A target minimum direct gap among crystals of space group P6_3/mmc

Which of 9 crystals of space group P6_3/mmc has a minimum direct gap of 2.767 eV, within 0.090 eV? We calculate the minimum direct gap one candidate at a time with PBE0@PBE in GPAW 26.7.0. The crystal structures had been relaxed with rev-vdW-DF2 before these calculations.

The table below gives the known mean atomic mass of every candidate.

```
candidate	mean atomic mass (u)
MoS2	53.4
AlN	20.5
BN	12.4
GaS	50.9
WO2	71.9
GaN	41.9
GaTe	98.7
GaSe	74.3
WS2	82.7
```

Among crystals of space group P6_3/mmc, a higher mean atomic mass has mostly gone with a smaller minimum direct gap in earlier results, and this guides which candidate we try. We start with MoS2. Its minimum direct gap comes out as 2.988 eV. That result is too high, so a crystal with a higher mean atomic mass comes next: WO2, whose mean atomic mass is 71.9 u. It gives 2.923 eV. The last value is too high. A higher mean atomic mass points to GaSe, at 74.3 u, which gives 2.256 eV. The search comes up empty this time. Every result so far, together with the rule we followed, points to a mean atomic mass between 71.9 u and 74.3 u for the wanted crystal. Yet no untried candidate has a value in that window. WO2 came closest, with 2.923 eV.